Goal: find which of 10 films that contain germanium comes to an ionisation energy of 8.63 eV, within 0.10 eV. I ran LDA in GPAW, one candidate after another. Structure relaxation was done earlier with r2SCAN, and I kept those structures here. Earlier calculations already give the band gap for all candidates. Here they are:

| candidate | crystal structure | film | band gap (eV) |
|---|---|---|---|
| AlGeP(11-20) | P3m1 | 7.8 Å | 0.549 |
| Ge2Sb2Te5(010) | Cm | 12.0 Å | 0.498 |
| SiGe(010) | Cm | 3.9 Å, H-capped | 2.058 |
| ZrGeO4(010) | P2_1/c | 4.7 Å | 2.753 |
| Si3Ge4C(11-20) | P3m1 | 3.7 Å | 0.719 |
| GeSnO4(100) | P-42_1m | 6.9 Å | 1.677 |
| GeSn(10-10) | wurtzite | 11.2 Å, H-capped | 0.276 |
| SiGeO4(100) | P2_1 | 4.3 Å | 4.216 |
| GeSn2Te2Se(11-20) | P3m1 | 6.4 Å | 0.698 |
| GeSnSeS(11-20) | R3m | 8.0 Å | 0.857 |

The choice follows a trend seen earlier among films that contain germanium, where a larger band gap mostly goes with a higher ionisation energy. I began with SiGe(010) and got 5.00 eV. Below the target, so I went to a larger band gap. SiGeO4(100) (4.216 eV) gives 8.61 eV. This is the crystal I was looking for, so the search ends here.